## Finding the biaxial strain in the (111) plane that gives Sc3InN4 (P-43m) the wanted mean nearest-neighbour distance

To find out which biaxial strain in the (111) plane brought the mean nearest-neighbour distance of Sc3InN4 (P-43m) to 2.0988 Å (within 0.0006 Å), I did a series of calculations in UPET with PET-OMat-S+D3(BJ). Only the settings -1, -0.5, 0, +0.5 and +1 % were available for runs, so I could not check anything in between.

I started at 0 %, which gave 2.1092 Å. The result so far was too high, and stretching a crystal usually moves its atoms apart. That pointed to -0.5 % as the next setting, which gave 2.1038 Å. The last two runs, joined by a straight line, pointed to about -0.96 %. The closest setting I could use was -1 %, and it gave 2.0987 Å. That matched the target of 2.0988 Å within the tolerance, so I stopped.